Finding the share of Ge replaced by Si at which LiFe3Co3Ge4 (R3m) reaches a given formation energy

At which share of Ge replaced by Si does the formation energy of LiFe3Co3Ge4 (R3m) reach -0.357 eV/atom, within 0.010 eV/atom? Calculations with PET-OMat-S in UPET answer this. We can run at 0, 25, 50, 75 and 100 % and at no other setting.

The run at 75 % comes first and gives -0.328 eV/atom.
That is too high, and one run does not show which way to go, so a second run follows at 100 %. It gives -0.383 eV/atom.
Between the neighbouring settings 75 % and 100 % the result passes -0.357 eV/atom, but neither lies within tolerance. The best available is 100 %, giving -0.383 eV/atom. A linear estimate places the target at about 88 %.